# Finding the share of Re replaced by V that gives AlRe3 (Fm-3m) the volume per atom we want

At what share of Re replaced by V does the volume per atom of AlRe3 (Fm-3m) reach 13.95 Å³, to within 0.04 Å³? In this example we answer that question with PBEsol calculations in Quantum ESPRESSO. Runs are possible at 0, 33.3, 66.7 and 100 %, and at no other settings in between or beyond these.

We begin at 100 %, which gives 13.42 Å³. Our first run sat at one end of the range of settings, and the value it gave was too low. The only way forward is towards the other end, so we try 33.3 % next and obtain 13.97 Å³.

That falls within the tolerance, and the search is complete. Interpolating between the runs we have made, exactly 13.95 Å³ corresponds to about 35.7 %.